**Setting the mean nearest-neighbour distance of NbMoAs4 (Cm) by strain along [010] under uniaxial stress**

I ran r2SCAN in VASP to find the strain along [010] under uniaxial stress at which NbMoAs4 (Cm) reaches a mean nearest-neighbour distance of 2.598 Å. The tolerance was 0.001 Å. I can only run it at -1.2, 0, +1.2 and +2.4 %.

I started at +1.2 %. That gives 2.593 Å. The current value is too low. The relevant fact here is that stretching a crystal usually moves its atoms apart. Following it, the next setting is +2.4 %. That run gives 2.598 Å. That result meets the target within the tolerance. No further runs are needed.